### The share of S replaced by Se at which PbS (rock salt) reaches a given lattice parameter a

We seek the share of S replaced by Se at which PbS (rock salt) has a lattice parameter a of 6.2252 Å, to within 0.0100 Å, and determine it with MACE-MPA-0 calculations in MACE 0.3.16. Calculations are available only at the following settings: 0, 25, 50, 75 and 100 %.

The first run, at 25 %, gives 6.0771 Å. Too low, then. To learn which way the value moves, a second run is made at 50 %, yielding 6.1326 Å. The last two runs, joined by a straight line, point to roughly 92 %. At 100 %, the nearest available setting, the result is 6.2293 Å. That is within the tolerance, and the search stops here.